### A survey of crystals of space group Cm in search of a wanted minimum optical phonon frequency

Which of 13 crystals of space group Cm has a minimum optical phonon frequency of 108.62 cm⁻¹, within 3.00 cm⁻¹? We answer this by calculating candidates one by one with MACE-MPA-0 in MACE 0.3.16.

We begin from the bulk modulus of each candidate, known from earlier calculations and shown in the table below.

```json
[
  {"candidate": "Y2HfGeO7", "bulk modulus (GPa)": 110.07},
  {"candidate": "Ga5As4P", "bulk modulus (GPa)": 68.96},
  {"candidate": "MgZn3Cd3O7", "bulk modulus (GPa)": 103.97},
  {"candidate": "VAlMoGe3", "bulk modulus (GPa)": 143.55},
  {"candidate": "YSc2In2N5", "bulk modulus (GPa)": 164.68},
  {"candidate": "MgSnS3", "bulk modulus (GPa)": 48.82},
  {"candidate": "Cd2Hg3Te3Se2", "bulk modulus (GPa)": 35.76},
  {"candidate": "Ti7NiSi8", "bulk modulus (GPa)": 139.07},
  {"candidate": "Ta7WSi2C6", "bulk modulus (GPa)": 267.48},
  {"candidate": "VFe5Ge2Sn2", "bulk modulus (GPa)": 88.75},
  {"candidate": "Y2ScAlO6", "bulk modulus (GPa)": 85.45},
  {"candidate": "VMn2BiO7", "bulk modulus (GPa)": 92.77},
  {"candidate": "Si3Sn2C5", "bulk modulus (GPa)": 178.17}
]
```

In earlier results for crystals of space group Cm, the bulk modulus and the minimum optical phonon frequency mostly rise together, those with a higher bulk modulus having a higher minimum optical phonon frequency. We follow this trend in choosing. We begin with VFe5Ge2Sn2, which gives 70.05 cm⁻¹. That falls short, so a crystal with a higher bulk modulus is next. For YSc2In2N5, with a bulk modulus of 164.68 GPa, we find 105.07 cm⁻¹. The last two results, taken along a straight line, point to a bulk modulus of about 172.38 GPa. Among those left, Si3Sn2C5 with 178.17 GPa is nearest, and it gives 106.65 cm⁻¹. This is the crystal we wanted, and the search ended after three runs.